For LaAl2BiO6 (P4_2/mcm), the pressure is to be found at which the mean nearest-neighbour distance equals 2.0022 Å within 0.0020 Å. Runs are made with PBEsol in the unnamed code. Calculations are available only at the settings 0, 4, 8, 12 and 16 GPa.

The search is begun at 0 GPa, where 2.0159 Å is found.

A value that is too high has been obtained up to this point. Given that pressure usually brings the atoms closer together, the next run is made at 4 GPa. The result is 2.0033 Å. The result agrees with the target, 2.0022 Å, to within the tolerance. The search is therefore stopped.